# Screening crystals that contain gallium for a target maximum zone-centre phonon frequency without LO shift

Goal: a maximum zone-centre phonon frequency without LO shift of 192.03 cm⁻¹, within 20.00 cm⁻¹, among 15 crystals that contain gallium. Candidates are run singly with PW91 in SIESTA. Candidates and their mean atomic mass, known beforehand:

| candidate | structure | mean atomic mass (u) |
|---|---|---|
| AlGaBiSb | P3m1 | 107 |
| GaIn2Sb2P | P3m1 | 96 |
| GaH2F | P4/mmm | 23 |
| GaInP2 | P-4m2 | 62 |
| GaAs | zinc blende | 72 |
| GaIn2Sb3 | Imm2 | 111 |
| YGaN2 | R-3m | 47 |
| GaRu | CsCl type | 85 |
| GaN | wurtzite | 42 |
| Ga2SbAs | P-4m2 | 84 |
| YGaN2 | P-4m2 | 47 |
| GaInSbP | Pmm2 | 84 |
| GaIr | CsCl type | 131 |
| GaInAg2Se4 | Ama2 | 90 |
| GaSb | wurtzite | 96 |

For crystals that contain gallium, earlier results link a higher mean atomic mass to a lower maximum zone-centre phonon frequency without LO shift in most cases. This trend guides which candidate comes next.

Candidate one, GaH2F, yields 1652.99 cm⁻¹. The result is above target. Next is GaIr, with a higher mean atomic mass of 131 u, giving 168.96 cm⁻¹. The value is too low. GaIn2Sb3, whose mean atomic mass is lower at 111 u, gives 194.70 cm⁻¹. With this result inside the tolerance, this crystal is the answer. The search ends.